**Search over share of Mg replaced by Li for a set basal-plane product of resistivity and mean free path of MgAg (CsCl type)**

The question is which share of Mg replaced by Li brings the basal-plane product of resistivity and mean free path of MgAg (CsCl type) to 9.7 ×10⁻¹⁶ Ω m², within 0.1 ×10⁻¹⁶ Ω m². Calculations with PBE in VASP answer it. Runs are possible only at 0, 33.3, 66.7 and 100 %.

First setting: 33.3 %. Result: 9.3 ×10⁻¹⁶ Ω m². The value is too low, and one run gives no direction. So the next run is at 66.7 %. It gives 9.8 ×10⁻¹⁶ Ω m². This is within the tolerance. The search ends. An interpolation between the runs places an exact 9.7 ×10⁻¹⁶ Ω m² at about 60.0 %.